## The uniaxial stress of Mg2Si (antifluorite) as a function of strain along [111] under uniaxial stress

At which strain along [111] under uniaxial stress does the uniaxial stress of Mg2Si (antifluorite) reach 1.069 GPa, within 0.300 GPa? This is answered here by calculations with PBE in CP2K. For reference, the available settings are -2.4, -1.2, +1.2 and +2.4 %, and no others.

We begin at -2.4 %, which gives -2.863 GPa.
The value so far is too low. Since more stretching needs more tensile stress, the next run moves to -1.2 %, which gives -1.372 GPa.
A straight line through the last two runs reaches the target at about +0.8 %. The nearest available setting is +1.2 %, which gives 1.243 GPa.
The value is now close enough to 1.069 GPa, and the search ends after three runs.